We are looking for a crystal among 11 crystals of four elements with a formation energy of −0.9643 eV/atom, give or take 0.1000 eV/atom. Each candidate is calculated in turn with PBE in Quantum ESPRESSO 7.5.

From previous calculations, we already know the volume per atom of every candidate. They are listed below.

```
candidate    structure  volume per atom (Å³)
Li2TaNbO6          R-3                 10.85
MgZn3SnO6          R3m                 12.30
La3Ti2N3O4        Immm                 13.50
MgCd2Te2S         Imm2                 31.69
BaSrTi2O6       P4/mmm                 12.64
ZrHfCN             R3m                 12.39
LiPb2IO6         Fm-3m                 13.22
YSc2AlO6            R3                 11.48
Ba2TaBiSe6       Fm-3m                 31.00
Ni3Pd2PtSi3         Pm                 13.18
BaSrAl7Ge         P4mm                 22.87
```

To choose among the candidates, we lean on earlier results for crystals of four elements. In those, a larger volume per atom mostly came with a higher formation energy.

The first candidate is YSc2AlO6, and its formation energy comes out as −3.3433 eV/atom. To bring the value up, we choose a crystal with a larger volume per atom, namely Ba2TaBiSe6 (31.00 Å³). The result is −1.0142 eV/atom. The result falls inside the tolerance, so this crystal is the one we were after.